This entry seeks, among 11 crystals of space group P3m1 that contain iodine, one with a bulk modulus of 60.3 GPa, within 2.0 GPa. The bulk modulus is calculated for one candidate at a time with PET-OMAD-S in UPET. From earlier calculations, the formation energy of every candidate is already known:

```json
[
  {"candidate": "TlAu3IN", "formation energy (eV/atom)": 0.421},
  {"candidate": "AgAuI2", "formation energy (eV/atom)": -0.139},
  {"candidate": "AlTlPt4P3I3", "formation energy (eV/atom)": -0.295},
  {"candidate": "Cd2PI", "formation energy (eV/atom)": -0.245},
  {"candidate": "Tl2Pt4P3I3", "formation energy (eV/atom)": -0.264},
  {"candidate": "Cu2AuI3", "formation energy (eV/atom)": -0.146},
  {"candidate": "CsAu3IN", "formation energy (eV/atom)": 0.098},
  {"candidate": "Al2Pt4P3I3", "formation energy (eV/atom)": -0.349},
  {"candidate": "Ag2ICl", "formation energy (eV/atom)": -0.335},
  {"candidate": "KAu3IN", "formation energy (eV/atom)": 0.141},
  {"candidate": "RbAu3IN", "formation energy (eV/atom)": 0.127}
]
```

Earlier results for crystals of space group P3m1 that contain iodine show that those with a higher formation energy mostly have a lower bulk modulus. This guides the choice among the candidates.

1. A first calculation, for CsAu3IN, yields 15.3 GPa.
2. Since the result falls short of the target, Al2Pt4P3I3 follows, its formation energy being lower at −0.349 eV/atom. The result is 76.2 GPa.
3. Linear estimate: a formation energy near −0.232 eV/atom. The closest remaining candidate is Cd2PI, at −0.245 eV/atom, with a result of 30.7 GPa.
4. From a linear estimate the target lies near a formation energy of −0.313 eV/atom. Among the candidates left, AlTlPt4P3I3 at −0.295 eV/atom is closest. It returns 59.8 GPa.

The answer is AlTlPt4P3I3, whose result of 59.8 GPa meets the target after four runs.